Runs with PBEsol in VASP are used to find the strain along [001] under uniaxial stress that brings the volume per atom of RbF (rock salt) to 22.203 Å³, within 0.020 Å³. Calculations are available only at -1, 0, +1 and +2 %.

At 0 %, the first run gives 22.062 Å³. So far the result is too low, and stretching a crystal usually gives it more volume. The search therefore continues with +2 %, giving 22.348 Å³. A straight line through the last two runs reaches the target at about +1.0 %. The nearest available setting, +1 %, gives 22.204 Å³. The search therefore ends, since the result is within the tolerance.